Determination of the pressure at which SrMgVO4 (I4mm) attains a specified lattice parameter c

Calculations with MACE-MPA-0, carried out in MACE 0.3.16, were used to determine the pressure at which the lattice parameter c of SrMgVO4 (I4mm) equals 12.0077 Å within 0.0200 Å. Results exist for the settings 0, 5, 10 and 15 GPa only. Intermediate settings were not computed.

The run at 0 GPa, the first of the series, gives 12.1437 Å. As pressure usually shortens the lattice parameters, and the value obtained so far was too high, the search continued with 10 GPa. The result was 11.8732 Å. A straight line through the last two runs reaches the target at about 5.0 GPa. The nearest available setting is 5 GPa, which gives 12.0149 Å. This is within the tolerance, and the search ends here.